# Following the change in volume per atom of Y2GaInS6 (P-6m2) as the pressure changes, up to the target value

We want the pressure at which Y2GaInS6 (P-6m2) has a change in volume per atom of -1.79 %, give or take 0.20 %. To find it we run LDA calculations with CP2K. We're limited here, because the only settings available for a run are 1.5, 3, 4.5 and 6 GPa.

Beginning at 6 GPa, the result is -6.10 %. An extreme setting was tried first, and its value is too low. The search therefore moves to the remaining side, starting with 4.5 GPa, which yields -4.75 %. A straight line through the last two runs reaches the target at about 1.2 GPa. The nearest setting we can use is 1.5 GPa, and it gives -1.72 %. So we have hit the target of -1.79 % within the tolerance, and it took three runs in total.

Below, the runs we just went through are gathered into a single table, kept in the order they were done.

```
pressure (GPa)  change in volume (%)
6                              -6.10
4.5                            -4.75
1.5                            -1.72
```